The target is a density of 7.275 g/cm³ ± 0.010 g/cm³ for YFe3 (R-3m). The biaxial strain in the (0001) plane is varied, and each setting is evaluated with PBE in VASP 6.6.1. Runs can be carried out at -2.4, -1.6, -0.8 and 0 % and at no other settings.

An initial calculation at -0.8 % resulted in 7.119 g/cm³. It is known that stretching a crystal usually lowers its density. Because the current value is too low, -1.6 % was chosen next, and it yielded 7.197 g/cm³. A linear estimate from the last two results places the target near -2.40 %. The closest available setting is -2.4 %, which gave 7.274 g/cm³. The required value of 7.275 g/cm³ is reproduced within the tolerance. No further settings were tried.